Looking through crystals that contain tungsten for the right mean nearest-neighbour distance

Here is the search for a mean nearest-neighbour distance of 2.73 Å, within 0.04 Å, among 12 crystals that contain tungsten. Each candidate was calculated in turn with PET-OMat-S in UPET.

Here are the known values of the mean atomic mass for all the candidates.

```
candidate,structure,mean atomic mass (u)
WSiGe2O8,C2,40
Ta2Nb2WC5,R-3m,79
Ta2WMoC4,Amm2,86
TiWO5,Pmc2_1,45
Ti2CoW,P4/mmm,85
Ti2W2CN,I-4m2,82
HfV2WN4,P3m1,65
Ta2WMoN4,Amm2,87
Al4W4Bi3Sb,Imm2,133
NbW,Cmmm,138
TaVWN3,Amm2,76
Cr2WSi6,C222,51
```

Earlier results for crystals that contain tungsten show that those with a higher mean atomic mass mostly have a larger mean nearest-neighbour distance as well, so I used that to guide the choice.

First up was HfV2WN4, with a result of 2.13 Å. With the result too low, Al4W4Bi3Sb came next because of its higher mean atomic mass (133 u). It gave 2.79 Å. With the result too high, Ta2WMoN4 came next because of its lower mean atomic mass (87 u). It gave 2.21 Å. Unfortunately, the search ended without finding it. What the results and the search rule point to is a mean atomic mass between 87 u and 133 u, and there is no untested candidate left in that range. The closest value was that of Al4W4Bi3Sb, at 2.79 Å.